We want the biaxial strain in the (11-20) plane at which the band gap of Mg2Zn3CdO6 (P3m1) comes to 2.575 eV, give or take 0.030 eV. Calculations with HSE03 in the unnamed code should tell us. We did not relax the structures in this step. That had already been done with PBEsol. The settings available for runs are -2.4, -1.2, 0, +1.2 and +2.4 %, and only those.

At 0 %, the first result is 2.779 eV.

Too high so far. One run is not enough to know which way to go, so a second one at +1.2 % follows, giving 2.630 eV.

Right direction, not enough distance. The next run is further on, at +2.4 %, and gives 2.476 eV.

The search ends without a match. +1.2 % and +2.4 % are neighbouring settings whose results bracket 2.575 eV, yet both miss the tolerance. Best available: +1.2 %, with 2.630 eV. Interpolating linearly between them gives about +1.6 %.